Reaching a target minimum direct gap in Mo3Se2S4 (single layer) by adjusting the biaxial strain in its plane

For Mo3Se2S4 (single layer), the aim is a minimum direct gap of 1.774 eV, within 0.010 eV. The biaxial strain in its plane is varied, and each setting is calculated with LDA in GPAW. Runs can be carried out at -1, -0.5, 0, +0.5 and +1 %, and at no other setting.

The initial run is made at +0.5 % and gives 1.722 eV.

This value is too low. One run does not show which way to move, so a second run is made at -0.5 %. It gives 1.841 eV.

A straight line through the last two runs reaches the target at about +0.06 %. The nearest available setting is 0 %, which gives 1.780 eV.

This lies within the tolerance of the target, and the search ends.

For reference, the runs are listed below. The order follows the sequence of the calculations.

| strain (%) | minimum direct gap (eV) |
|---|---|
| 0.5 | 1.722 |
| -0.5 | 1.841 |
| 0 | 1.780 |